## The maximum zone-centre phonon frequency without LO shift of crystals of space group Amm2 that contain phosphorus: a search for a given value

To find a crystal among 9 crystals of space group Amm2 that contain phosphorus with a maximum zone-centre phonon frequency without LO shift of 326.5 cm⁻¹, within 10.0 cm⁻¹, the candidates were calculated one by one with SevenNet-l3i5, using SevenNet 0.13.0. Values of the bulk modulus for all candidates came from earlier calculations and are shown below.

| candidate | bulk modulus (GPa) |
|---|---|
| B4BiP3 | 133 |
| B4AsP3 | 131 |
| Ga4SbP3 | 61 |
| In4SbP3 | 46 |
| Li4Fe3MoP4 | 73 |
| Al4As3P | 72 |
| TaNb2P3 | 192 |
| Al4AsP3 | 82 |
| In3AuAs3P | 50 |

Among crystals of space group Amm2 that contain phosphorus, earlier results had shown that a higher bulk modulus was mostly accompanied by a higher maximum zone-centre phonon frequency without LO shift. I used this to choose the next candidate. For the first candidate, In3AuAs3P, the calculation gave a maximum zone-centre phonon frequency without LO shift of 286.3 cm⁻¹. As the result lay below the target, Al4As3P was taken next for its higher bulk modulus of 72 GPa, and it gave 390.1 cm⁻¹. Based on a linear estimate from the last two results, the target corresponded to a bulk modulus of about 59 GPa. Next came Ga4SbP3, the nearest remaining candidate (61 GPa), which gave 325.9 cm⁻¹. This crystal met the target within the tolerance, which concluded the search after three runs.